Among 9 crystals of space group Pbam, one with a volume per atom of 8.94 Å³, within 0.30 Å³, was sought. Candidates were calculated one after another with PBE in VASP.

The mean atomic mass of each candidate was already known and is listed below.

| candidate | mean atomic mass (u) |
|---|---|
| TmVP4 | 57 |
| Tb2NiB10 | 37 |
| La2TlNi2 | 120 |
| NdMnB4 | 40 |
| ScMnB4 | 24 |
| Ho2NiB6P4 | 44 |
| Mn2Ru3Si3 | 62 |
| PrCoB4 | 41 |
| LuFeB4 | 46 |

For crystals of space group Pbam, earlier results indicated that the volume per atom was mostly larger when the mean atomic mass was higher. Candidates were picked on that basis. First, Mn2Ru3Si3 was calculated. Its volume per atom came out as 12.82 Å³. Above target, so the search moved to a lower mean atomic mass: NdMnB4 (40 u) gave 10.23 Å³. The last two results, joined by a straight line, pointed to a mean atomic mass of about 29 u. Among the remaining crystals, ScMnB4 was closest at 24 u, giving 8.76 Å³. It matched 8.94 Å³ within the tolerance, which identified it as the crystal looked for. The search took three runs.